r2SCAN calculations in VASP locate the share of Ir replaced by Rh that gives Ir (fcc) a mean nearest-neighbour distance of 2.7250 Å, within 0.0020 Å. The available runs cover 0, 25, 50, 75 and 100 % and no settings in between.

The search begins at 25 %, which gives 2.7148 Å. With the value too low and only one run done, we test 75 % to find the direction. It returns 2.6980 Å. The direction is wrong. A run on the other side, at 0 %, yields 2.7237 Å. The result lies within the tolerance, which ends the search after three runs.